At which strain along [110] under uniaxial stress does the density of TaAl2Ni (I-4m2) reach 8.39 g/cm³, within 0.01 g/cm³? Calculations with PET-MAD-S 1.6 in UPET are used to find out. Calculations are available only at 0, +1, +2 and +3 %.

Run one is made at 0 % and gives 8.44 g/cm³. The current result is too high, and stretching a crystal usually lowers its density. This points to +1 % as the next setting. The run there gives 8.39 g/cm³. With the target at 8.39 g/cm³, the result falls within the tolerance. The search therefore stops.